At which share of P replaced by N does the shear modulus of InP (zinc blende) reach 41.9 GPa, within 1.0 GPa? We answer this with PBE calculations in VASP. We can only run the calculations at 0, 25, 50, 75 and 100 %.

We start at 50 %. The result is 35.8 GPa. The result is below the target. A single run cannot tell the direction, so the next one is at 0 %. It gives 31.4 GPa. Wrong direction. We switch to the other side, at 75 %, and obtain 41.9 GPa. That matches 41.9 GPa within the tolerance, and the search is done.